The question here is which of 13 crystals of four elements has a Debye temperature of 563 K, within 10 K. The Debye temperature is calculated for one candidate at a time with r2SCAN in the unnamed code.

The table below lists the mean nearest-neighbour distance of each candidate, as known from earlier calculations.

```
candidate	structure	mean nearest-neighbour distance (Å)
ZrHf2TiN4	I-4m2	2.230
ScInSi2O7	C2	1.712
In2CuAsSe2	I-4m2	2.530
Ca6SiSnN2	Fm-3m	2.618
ZnFe2Co4Si	P4/nmm	2.407
BeCd3Se2S2	Cmm2	2.337
TaRuWMo	F-43m	2.730
BaCaHf2O6	P4/mmm	2.233
NbV5CoRh	Pmm2	2.418
ZrTi2TaN4	P4mm	2.112
AlCuAgIr	P3m1	2.569
Ga2In2AsP3	Cmm2	2.441
HfNbCN	P3m1	2.236
```

In earlier results for crystals of four elements, crystals whose mean nearest-neighbour distance is larger mostly have a Debye temperature that is lower, which serves as a guide for the selection.

For ScInSi2O7, the first crystal calculated, the Debye temperature is 610 K.

This is too high, so the next candidate should have a larger mean nearest-neighbour distance. The choice is ZrTi2TaN4, whose mean nearest-neighbour distance is 2.112 Å, and it gives 675 K.

For ZrTi2TaN4 the value moved away from the target, which the rule of thumb did not predict. The mean nearest-neighbour distance therefore does not decide the outcome alone, and the search continues. Since the result lies above the target, a crystal with a larger mean nearest-neighbour distance is taken next: BeCd3Se2S2, at 2.337 Å, which gives 247 K.

Drawing a straight line through the two most recent results places the target near a mean nearest-neighbour distance of 2.171 Å. The nearest remaining crystal is ZrHf2TiN4, at 2.230 Å, which yields 604 K.

A linear estimate based on the last two results points to a mean nearest-neighbour distance of about 2.242 Å, so HfNbCN, whose mean nearest-neighbour distance of 2.236 Å is nearest among those left, is calculated next. It gives 566 K.

Since the result lies within the tolerance around the target of 563 K, this crystal is the one sought, and the search is complete.